**Tuning the mean nearest-neighbour distance of NbMo3C2N2 (Pm) by biaxial strain in the (010) plane**

Aim: to find the biaxial strain in the (010) plane at which the mean nearest-neighbour distance of NbMo3C2N2 (Pm) reaches 2.1609 Å, within 0.0010 Å. Method: PET-MAD-S 1.6 calculations in UPET 0.3.1. The protocol allows calculations at -2.4, -1.6, -0.8 and 0 % and at no intermediate or further settings.

Run 1, at 0 %, gives 2.1679 Å. The current result is too high. It is known that stretching a crystal usually moves its atoms apart, so the search moves to −1.6 %, where the value is 2.1541 Å. The last two runs, joined by a straight line, place the target at about −0.81 %. At −0.8 %, the nearest setting available, the result is 2.1609 Å. With this result inside the tolerance, the search is concluded.